## Density of states near the Fermi level among crystals that contain tungsten

Among 11 crystals that contain tungsten, find one with a density of states near the Fermi level of 0.24 states/eV per atom to within 0.02 states/eV per atom. Each candidate needs its own PBE calculation in VASP 6.6.1. The structures were relaxed beforehand with PBEsol. The mean atomic mass is already known for every candidate. It is listed below.

| candidate | structure | mean atomic mass (u) |
|---|---|---|
| W2C | CdI2 type | 127 |
| K2ZrWO6 | P4/mmm | 45 |
| NbW2CN2 | C2 | 83 |
| TiWGe | P-62m | 101 |
| WSiC2 | R3m | 59 |
| WGeO5 | Amm2 | 48 |
| Ta2WMo2 | I4mm | 148 |
| Sr2CeWS6 | P4/mmm | 69 |
| HfTi3WC5 | R3m | 57 |
| WMoSi4 | C2/m | 65 |
| CuWPb2Se6 | I4/m | 114 |

Earlier results for crystals that contain tungsten show a pattern. Those with a higher mean atomic mass mostly have a higher density of states near the Fermi level. This guides our choice. Start with W2C. The calculated density of states near the Fermi level is 0.47 states/eV per atom. Too high. The next candidate should have a lower mean atomic mass. We take TiWGe (101 u), which gives 0.87 states/eV per atom. TiWGe does not follow the rule of thumb. Its result is further from the target. Other things besides the mean atomic mass matter, so we press on. A lower mean atomic mass should bring the value down. So we try K2ZrWO6, at 45 u. The result is 0.10 states/eV per atom. Drawing a straight line through the last two results suggests a mean atomic mass of about 55 u. Next is HfTi3WC5, which comes nearest with 57 u. It returns 0.23 states/eV per atom. The search ends here. This crystal is the one.